**Using the biaxial strain in the (001) plane to bring the effective hole mass of BaTiO3 (C222_1) to a wanted value**

Using SIESTA 5.4.2 and PBE, we search for the biaxial strain in the (001) plane at which BaTiO3 (C222_1) reaches an effective hole mass of 1.701 mₑ within 0.010 mₑ. Before these calculations, all structures were relaxed with a different method, PBEsol. Calculations are available only at the following settings: 0, +0.8, +1.6 and +2.4 %.

Starting at 0 %, the calculation yields 1.879 mₑ.

Our first choice was an extreme setting, and it produced a value that is too high. Only one side of the range is left to search. Running +1.6 % gives 1.707 mₑ.

With this result inside the tolerance, the search ends after two runs.